At which biaxial strain in its plane does the band gap of InSe (single layer) come to 1.996 eV, within 0.040 eV? I used HSE06 calculations in VASP 6.6.1 to find out. I had relaxed the crystal structures with PBE before these calculations. The answer has to come from runs at 0, +1.2, +2.4 and +4.8 %, as I cannot run at any other setting.

My first run was at +4.8 %, and the result is 1.377 eV. At the extreme setting used first, the result was too low. I therefore turned to the remaining side and ran +1.2 %, which gives 2.006 eV. I accepted this value, since it lies within the tolerance, and made no further runs.